Calculations with PBEsol in VASP 6.6.1 were run for CdS (wurtzite) to find the share of Cd replaced by Hg giving a lattice parameter c of 6.723 Å, within 0.004 Å. The available settings were 0, 33.3, 50, 83.3 and 100 %, and no runs were made at other values.

The search began with a run at 50 % and a result of 6.762 Å. The value was above the target. Since a single run gave no direction, we tried 100 % next, which gave 6.795 Å. Since the last step had moved away from the target, the next run was at 0 %, on the opposite side. The result was 6.721 Å. This was close enough to the target, and we stopped the search at that point. An interpolation between the runs gave about 2.4 % as the setting for exactly 6.723 Å.

The table below lists all runs described above, in the order in which they were made.

| share replaced (%) | c (Å) |
|---|---|
| 50 | 6.762 |
| 100 | 6.795 |
| 0 | 6.721 |